Locating a target density within crystals of two elements

The question is which of 11 crystals of two elements has a density equal to 4.274 g/cm³ to within 0.300 g/cm³. Candidates are calculated one after another with PBE, using the unnamed plane-wave code. Each candidate is listed with its mean atomic mass, which does not need to be calculated.

| candidate | mean atomic mass (u) |
|---|---|
| TaSi2 (I4_1/amd) | 79.0 |
| CuSi3 (I4/mmm) | 37.0 |
| Sn3As (P6/mmm) | 107.8 |
| LaB (rock salt) | 74.9 |
| Hf2Ti (cubic Laves) | 134.9 |
| KRu (P4/mmm) | 70.1 |
| Sr3Ir (Cu3Au type) | 113.8 |
| Hf2H (R-3m) | 119.3 |
| PtSe3 (P6_3/mmc) | 108.0 |
| Ta2Ru (P-62m) | 154.3 |
| CsB5 (Pmmm) | 31.2 |

For crystals of two elements, earlier results indicate that mean atomic mass and density mostly rise together: a higher mean atomic mass goes with a higher density. This relation is used to select candidates.

The first candidate is LaB. Its density is 5.451 g/cm³. Above target. Selecting a lower mean atomic mass: CuSi3, mean atomic mass 37.0 u, result 4.405 g/cm³. This is the crystal that was looked for. No further candidates are examined.